Picking a crystal by its band gap among crystals that contain barium

Which of these 15 crystals that contain barium has a band gap of 2.741 eV, within 0.100 eV? We calculate the band gap one candidate at a time with PBE in Quantum ESPRESSO. Earlier calculations provide the formation energy for every candidate, listed in the following table.

```
candidate             structure  formation energy (eV/atom)
BaVBi2                   I4/mmm                      −0.259
BaCu                   P6_3/mmc                      −0.079
Ba2PbO4                    Pbam                      −1.930
BaMgSe2                    R-3m                      −1.551
BaMgS2O7                   Ama2                      −1.695
BaSrTi2Se6               P4/mmm                      −1.361
Ba2CoNiSe4                 P4mm                      −1.111
Ba2TaBiO6                  I4/m                      −2.532
Ba2Hf4SnPbO12              Pmm2                      −2.944
Ba2HfSi2O8                 P4bm                      −3.090
BaSrI2O                    Ima2                      −2.256
Ba4Zr2TiNbO12            I4/mmm                      −3.118
BaAs2                    P6/mmm                      −0.772
BaSrHfTiO6               P4/nmm                      −3.219
BaTaO3         cubic perovskite                      −2.856
```

For crystals that contain barium, earlier results point to a pattern: when the formation energy is higher, the band gap is mostly smaller. We choose candidates with that in mind.

First up is Ba2HfSi2O8, which gives 4.464 eV.

Since that is too high, we choose Ba2PbO4, with a higher formation energy of −1.930 eV/atom, and obtain 1.138 eV.

A straight line through the last two results puts the target at a formation energy of about −2.489 eV/atom. The nearest remaining candidate is Ba2TaBiO6, at −2.532 eV/atom, and it gives 2.777 eV.

The search stops with this crystal, since it is the one we were looking for.